**Finding the biaxial strain in the (0001) plane that gives TiNbAl2Ru4 (R-3m) a target strain normal to the plane**

The question addressed here is what biaxial strain in the (0001) plane gives TiNbAl2Ru4 (R-3m) a strain normal to the plane of 0.70 %, to within 0.09 %. Each step is a calculation with r2SCAN, carried out in VASP. The available settings are limited to -1, -0.5, +0.5 and +1 %.

A first calculation at −0.5 % returns 0.44 %.

The current value is too low, and a crystal that is stretched in a plane usually gets thinner across it. The search therefore continued with −1 %, which produced 0.89 %.

The settings −1 % and −0.5 % are adjacent, and their results bracket 0.70 %. Neither is close enough, so no setting is accepted. The nearest result is 0.89 %, from −1 %, and a straight line between the two points crosses the target at about −0.79 %.